Pressure needed for a chosen band gap in Si3N4 (Fd-3m)

Which pressure brings the band gap of Si3N4 (Fd-3m) to 4.678 eV? We accept results within 0.010 eV. Each run is done with tblite at the GFN1-xTB level. Only the settings 0, 4, 8 and 16 GPa are available for runs.

We start at 0 GPa. The result is 4.548 eV. Run one sat at the edge of the available settings. The value it gave was too low. So the search can only move one way from here. Next up is 4 GPa, which gives 4.617 eV. From a linear estimate, the target lies at about 7.5 GPa. We pick 8 GPa, the nearest available setting, and get 4.683 eV. That is close enough to 4.678 eV. We stop after three runs.